Among 12 crystals of space group Pm, the question is which has a mean nearest-neighbour distance of 2.383 Å, within 0.030 Å. To answer it, candidates are calculated in turn with r2SCAN+D3(BJ) in the unnamed plane-wave code. The table below lists each candidate with its mean atomic mass, which is known in advance.

```
candidate	mean atomic mass (u)
Mg3CdTe4	87.0
Y3AlN4	43.7
AlIn3N4	53.4
NbMoSe2S2	68.5
ZrTiSe2S4	53.2
ZrTiSe3S3	59.0
ZrTiP2Cl2	45.3
Al2Bi2Te3S3	95.1
VMo3S8	49.6
ZrHfSiGeO8	41.5
Zr3TiAl3Ga	59.0
BiSb3Te6	134.0
```

To choose among the candidates, we use what earlier results for crystals of space group Pm show: a higher mean atomic mass mostly comes with a larger mean nearest-neighbour distance. The first calculation, for ZrHfSiGeO8, gives a mean nearest-neighbour distance of 1.779 Å. The result falls short, and the next choice is Mg3CdTe4, whose mean atomic mass of 87.0 u is higher. It yields 2.786 Å. A linear estimate through the last two results gives a mean atomic mass of about 68.8 u. Next is NbMoSe2S2, with 68.5 u, the closest among the remaining candidates. The result is 2.459 Å. Since the result lies above the target, we turn to a crystal with a lower mean atomic mass. This is ZrTiSe3S3, at 59.0 u, and it gives 2.386 Å. That is within the tolerance of the target, and this crystal is the one we wanted.